**Finding the thickness of a film with (11-20) faces that gives KBrO3 (R3m) the wanted band gap**

Calculations with VASP at the r2SCAN level are employed to determine the thickness of a film with (11-20) faces at which the band gap of KBrO3 (R3m) equals 4.42 eV within 0.02 eV. Only the settings 8.9, 11.8, 14.8 and 17.8 Å are accessible to the calculations, which restricts the comparison to these points.

The first run, at 8.9 Å, gives 4.70 eV.

A value that is too high at the very end of the range leaves only the settings on one side to be tried, and the search accordingly moved to 11.8 Å, where the result was 4.55 eV.

Since the change so far is in the right sense but too small, the calculation is repeated further along at 14.8 Å and yields 4.42 eV.

This value is within the tolerance of the target, so no further runs were needed, and the search was complete after three runs.

Taken together, these calculations are summarized below in the order in which they were made.

| thickness (Å) | band gap (eV) |
|---|---|
| 8.9 | 4.70 |
| 11.8 | 4.55 |
| 14.8 | 4.42 |